Using PBEsol in VASP, the shear modulus is calculated for candidates from a set of 10 crystals that contain nitrogen, one after another, until one reaches 70 GPa within 4 GPa.

The following table summarizes the volume per atom of the candidates, as obtained in earlier calculations.

```
candidate	structure	volume per atom (Å³)
Ti3AlN2	P6_3/mmc	11.68
In4C3N	Pm-3m	13.29
CaCd2C3N6	C2/m	13.46
TaN	wurtzite	12.80
ScAl2GaN4	Cm	11.61
ScTi2N3	Immm	9.84
AlBSbN	R3m	14.43
SrZn2N2	P-3m1	13.25
ZrSi3Ge2N8	C2	10.96
CsYCdN2	P-4m2	23.96
```

Earlier results for crystals that contain nitrogen indicate that the volume per atom and the shear modulus mostly move in opposite directions. Candidates with a larger volume per atom are therefore expected to have a lower shear modulus. The search begins with ScAl2GaN4, and the calculation gives 79 GPa. Since the result is above the target, a crystal with a larger volume per atom is chosen next. This is TaN, whose volume per atom is 12.80 Å³, and its result is 70 GPa. Since this result is within the tolerance of the target value, the search among the candidates is complete.